We want to find the shear strain between [11-20] and [0001] at which the mean nearest-neighbour distance of PdPtBiSb (P3m1) reaches 2.7618 Å, within 0.0010 Å. We answer this with calculations using MACE-MPA-0 in MACE 0.3.16. Only the following settings are possible for the runs: 0, +1.8, +3.6 and +5.4 %.

At 0 %, the first run gives 2.7835 Å.

The search started at one end of the range, and the result was too high. That leaves only the settings on one side. I chose +1.8 % for the next run. The result was 2.7773 Å.

We draw a straight line through the last two results. It meets the target at about +6.3 %. So we run at +5.4 %, the closest available setting, and get 2.7624 Å.

So the target of 2.7618 Å is met within the tolerance. It took three runs.